Here the task is to find, among 13 hafnium vacancies in crystals that contain carbon, a crystal whose defect formation energy is 8.9 eV, with a tolerance of 0.2 eV. Each candidate is calculated separately with PBE, running the unnamed code.

From earlier calculations I already know the maximum shift of a host atom of each candidate:

```
candidate,crystal structure,defect,max. shift of a host atom (Å)
ZrHf2CN2,P3m1,"Hf vacancy (next to 3 C and 3 N), cell of 23 atoms",0.124
HfTi3CN3,R3m,"Hf vacancy, cell of 31 atoms",0.101
ZrHf3C4,Pmmm,"Hf vacancy (site 1 of 2), cell of 31 atoms",0.109
Hf2W2C3,R-3m,"Hf vacancy, cell of 27 atoms",0.189
HfTaNb2C3,R3m,"Hf vacancy, cell of 27 atoms",0.114
Hf4CN3,Cmmm,"Hf vacancy (next to 2 C and 4 N), cell of 31 atoms",0.110
Hf3NbC4,R-3m,"Hf vacancy (site 2 of 2), cell of 31 atoms",0.087
HfNbCN,R3m,"Hf vacancy, cell of 27 atoms",0.167
HfTaC2,R-3m,"Hf vacancy, cell of 27 atoms",0.090
Hf4CN2,I-4m2,"Hf vacancy (5-fold site), cell of 34 atoms",0.139
ZrHfC2,R-3m,"Hf vacancy, +1% biaxial strain in the (0001) plane, cell of 31 atoms",0.103
Zr2Hf4C3N3,Cm,"Hf vacancy (next to 3 C and 3 N), cell of 23 atoms",0.134
Hf2CN,C2/m,"Hf vacancy (site 2 of 3), cell of 23 atoms",0.151
```

Earlier results tell me that, for hafnium vacancies in crystals that contain carbon, the defect formation energy mostly goes down when the maximum shift of a host atom goes up. This guides which candidate I try next.

1. The first candidate is the Hf vacancy in Zr2Hf4C3N3. It gives 5.4 eV.
2. That is too low, so I turn to a crystal with a smaller maximum shift of a host atom: the Hf vacancy in Hf3NbC4, at 0.087 Å. It gives 8.8 eV.

That meets the target 8.9 eV within the tolerance, so the search ends with this crystal.